Using PBE as run in VASP 6.6.1, calculations are performed for Ba2TaAlSe6 (P4/mmm) at several values of the pressure until its lattice parameter a lies within 0.0030 Å of 5.0398 Å. The calculations are possible at the settings 0, 1, 2 and 3 GPa and at no others.

The first calculation, at 1 GPa, gives 5.0836 Å.

Pressure usually shortens the lattice parameters, as is known from physics. With the current value too high, this fixes the side on which the next setting lies, and 3 GPa was therefore run. Its result was 5.0419 Å.

This is close enough to the target to end the search, which took two runs in total.